Selecting from crystals of space group I4/mmm for a required Fermi velocity

Using r2SCAN+rVV10 in the unnamed plane-wave code, we calculate the Fermi velocity of 11 crystals of space group I4/mmm one after the other until one of them comes within 0.50 ×10⁵ m/s of 14.31 ×10⁵ m/s. From earlier calculations, the volume per atom of each candidate is already known. The values are listed below.

```json
[
  {"candidate": "InAg3", "volume per atom (Å³)": 18.0},
  {"candidate": "InNi3", "volume per atom (Å³)": 12.5},
  {"candidate": "TiAl2Ir", "volume per atom (Å³)": 14.4},
  {"candidate": "InCuPd2", "volume per atom (Å³)": 15.0},
  {"candidate": "Si3Sn", "volume per atom (Å³)": 17.8},
  {"candidate": "InNi2Cu", "volume per atom (Å³)": 12.7},
  {"candidate": "Cr2Al", "volume per atom (Å³)": 12.3},
  {"candidate": "InCuAu2", "volume per atom (Å³)": 16.7},
  {"candidate": "CuPd3", "volume per atom (Å³)": 14.0},
  {"candidate": "CuAg3", "volume per atom (Å³)": 15.6},
  {"candidate": "Ni3Sn", "volume per atom (Å³)": 12.4}
]
```

Among crystals of space group I4/mmm, a larger volume per atom mostly goes with a higher Fermi velocity, according to earlier results. This guided which candidate to try next.

For InCuPd2, the first candidate, the calculated Fermi velocity is 10.76 ×10⁵ m/s.

Since the value is too low, the next choice is InCuAu2, with a larger volume per atom of 16.7 Å³. Its result is 14.05 ×10⁵ m/s.

This crystal therefore meets the requirement, which completes the search after two runs.